**Setting the volume per atom of Al5GaSb6 (Pm) by share of Sb replaced by As**

The aim is to find the share of Sb replaced by As at which Al5GaSb6 (Pm) has a volume per atom of 26.97 Å³ to within 0.30 Å³, using SevenNet-l3i5 in SevenNet 0.13.0. Only 0, 16.7, 50, 83.3 and 100 % can be used as settings for the runs.

At 100 % the result is 23.66 Å³.

Starting from an extreme setting gave a value below the target. That leaves only the settings on one side, and 50 % comes next, at 27.13 Å³.

That meets the tolerance, and the search finishes after two runs.

For exactly 26.97 Å³, interpolation between the runs suggests about 52.3 %.